# A prescribed mean nearest-neighbour distance for Al3In5N8 (C2/m) and the biaxial strain in the (010) plane required to reach it

For Al3In5N8 (C2/m), the biaxial strain in the (010) plane is sought at which the mean nearest-neighbour distance amounts to 2.151 Å, with a tolerance of 0.001 Å. Calculations with PBEsol in VASP serve to find it. The settings open to calculation are restricted to -0.5, 0, +0.5 and +1 %.

At 0 %, the first run yields 2.160 Å. Because the current result is too high and stretching a crystal usually moves its atoms apart, the search proceeds to −0.5 %. The value found there is 2.151 Å. With this result the target of 2.151 Å is reached within the tolerance, and the search is ended.